# Identifying one of the crystals that contain erbium with a specified volume per atom

Of 11 crystals that contain erbium, the one whose volume per atom equals 12.72 Å³ to within 0.30 Å³ is to be identified. Calculations are done singly, with PBE using VASP.

The mean atomic mass of each candidate, known beforehand, is given in the table below.

\begin{tabular}{lrr}
\hline
candidate & structure & mean atomic mass (u) \\
\hline
ErNi4As2 & P4\_2/mnm & 79 \\
ErNi2Ge & Pnma & 89 \\
Er2Ni2Sn & P4/mbm & 114 \\
ErNiRuSi2 & I-4m2 & 77 \\
ErVGa3Pd & Cmcm & 89 \\
La2ErMn8C6 & Fmmm & 56 \\
Er5Fe2Pb & I4/mcm & 144 \\
ErFe2SiC & Cmcm & 64 \\
SmErMn12As7 & P-6 & 71 \\
ErCoPb & P6\_3mc & 144 \\
ErCr2Fe10 & Immm & 64 \\
\hline
\end{tabular}

Among crystals that contain erbium, a higher mean atomic mass has in earlier results mostly gone with a larger volume per atom, and the selection is made accordingly.

The first calculation, for Er2Ni2Sn, yielded 19.33 Å³.

As the value is too high, the search moved to a lower mean atomic mass, choosing ErFe2SiC (64 u). The calculation gave 12.93 Å³.

The result matches the target of 12.72 Å³, so this is the crystal that was looked for. The search took two runs.